A screen of crystals of space group Pm for a target band gap

The question is which of 9 crystals of space group Pm has a band gap of 0.925 eV, within 0.060 eV. The band gap is calculated for one candidate at a time with HSE06 in VASP. Relaxation of the structures was done separately, with r2SCAN+rVV10. Already known for all candidates is the mean atomic mass. It appears in the table.

```
candidate    mean atomic mass (u)
GeBiSbTe4                     131
SnPbTeSe                      133
Mg2ZnGe3O6                     36
Sn8Te3Se4S                    105
Al4Si4Te3S                     53
CdSnTeSe                      109
Al4Si4TeS3                     37
Ge2Sb4Te7Se                   115
Ge8Te3Se4S                     82
```

This search draws on earlier results for crystals of space group Pm. In those, the band gap was mostly smaller when the mean atomic mass was higher. The next candidate is chosen accordingly.

The first candidate is Al4Si4Te3S. Its band gap comes out as 1.514 eV. This is above the target. The next candidate should have a higher mean atomic mass. The choice is Ge8Te3Se4S (82 u), which gives 1.079 eV. The target is lower. Hence Sn8Te3Se4S is tried, whose mean atomic mass is higher at 105 u. Its value is 0.923 eV. This crystal is the one that was looked for.